We seek the biaxial strain in the (0001) plane at which the density of SiPbP2 (R3m) equals 4.718 g/cm³ to within 0.010 g/cm³. The calculations use PET-MAD-S 1.6+D3(BJ) as implemented in UPET. Runs are limited to -1.6, -0.8, 0, +0.8 and +1.6 %, and no intermediate settings are available.

The initial calculation at +1.6 % yields 4.523 g/cm³.

Physically, stretching a crystal usually lowers its density. As the value so far is too low, the next run was made with 0 %, which yields 4.645 g/cm³.

A linear estimate from the last two results places the target near −0.96 %. We therefore run at −0.8 %, the closest available setting, and obtain 4.717 g/cm³.

With this, the target of 4.718 g/cm³ is met within the tolerance, and the search stops here.

The table below gives the complete set of runs described here, in chronological order.

```
strain (%)  density (g/cm³)
1.6                   4.523
0                     4.645
−0.8                  4.717
```